Using r2SCAN in VASP 6.6.1, we look for the biaxial strain in the (111) plane at which the volume per atom of KTaO3 (cubic perovskite) equals 12.88 Å³ to within 0.02 Å³. Keep in mind that calculations can be run only at 0, +0.8, +1.6 and +2.4 %, so the answer has to be one of these settings.

The first run, at +2.4 %, gives 13.14 Å³. The result so far is too high, and stretching a crystal usually gives it more volume. On that basis the search continues with +1.6 %, which returns 13.01 Å³. A linear estimate from the last two runs puts the target near +0.80 %. We run at +0.8 %, the closest setting available, and get 12.89 Å³. This meets the target of 12.88 Å³ within the tolerance, so no further runs are needed.